The search concerns 14 crystals of three elements, and the goal is a transverse speed of sound of 3.211 km/s, within 0.100 km/s. With SevenNet-l3i5 in SevenNet, the candidates are calculated one at a time. As a guide, the known mean atomic mass of each candidate is collected in the table that follows.

| candidate | mean atomic mass (u) |
|---|---|
| Ta8Ag2O21 (C2/m) | 64.49 |
| GaBiO4 (P3_121) | 57.12 |
| Rb3As5O9 (P31m) | 45.59 |
| ZrMoS8 (P422) | 44.37 |
| YAlO3 (P3m1) | 32.78 |
| BaTiO3 (R3m) | 46.64 |
| InCu2N (R-3m) | 63.98 |
| TaVC2 (P-6m2) | 63.98 |
| Cs4KF5 (C2/m) | 66.57 |
| Cu3Si4O12 (Im-3) | 26.05 |
| SiCO4 (Cc) | 17.35 |
| Mg4SiGe (P4/mmm) | 32.99 |
| Sc3GaO6 (R-3) | 30.06 |
| GaAlN2 (P4/mmm) | 31.18 |

In the search that follows, one guide is the trend seen earlier for crystals of three elements: where the mean atomic mass is higher, the transverse speed of sound is mostly lower.

For GaBiO4, the first candidate, the calculation gives 0.896 km/s. With the last value too low, Sc3GaO6 is taken next, as its mean atomic mass (30.06 u) is lower. The calculation yields 4.119 km/s. According to a straight line through the two most recent results, the target corresponds to a mean atomic mass of about 37.68 u. Of the crystals not yet calculated, Mg4SiGe, with 32.99 u, lies nearest, and it gives 3.112 km/s. That matches the target of 3.211 km/s within the tolerance, so this is the crystal that was looked for.